### Finding the pressure that gives AlGaSbN (R3m) a chosen density

The question is at which pressure the density of AlGaSbN (R3m) reaches 5.39 g/cm³, within 0.03 g/cm³. Calculations with PBE+D3(BJ) in VASP are used to answer it. Runs can be carried out at 0, 2, 4 and 8 GPa, and at no other setting.

A first run at 2 GPa gives 5.58 g/cm³.

The value so far is too high. It is known that pressure raises the density. The next run therefore uses 0 GPa, which gives 5.41 g/cm³.

This lies within the tolerance of the target, and the search ends.